**Finding the pressure that gives PbAs2O6 (P-31m) a target lattice parameter a**

Target: a lattice parameter a of 4.874 Å for PbAs2O6 (P-31m), within 0.003 Å. Setting varied: pressure. Each run is calculated with PBEsol in VASP. The workflow accepts 0, 2.5, 5, 7.5 and 10 GPa as settings and no others.

At 0 GPa, the first run yields 4.925 Å. It is known that pressure usually shortens the lattice parameters. As the value so far is too high, 5 GPa is the appropriate next setting. It yields 4.888 Å.

Drawing a straight line through the last two results puts the target near 6.9 GPa. The next run uses 7.5 GPa and gives 4.873 Å. The target of 4.874 Å is met within the tolerance after three runs.

The table below lists all runs described above, in the order in which they were made.

| pressure (GPa) | a (Å) |
|---|---|
| 0 | 4.925 |
| 5 | 4.888 |
| 7.5 | 4.873 |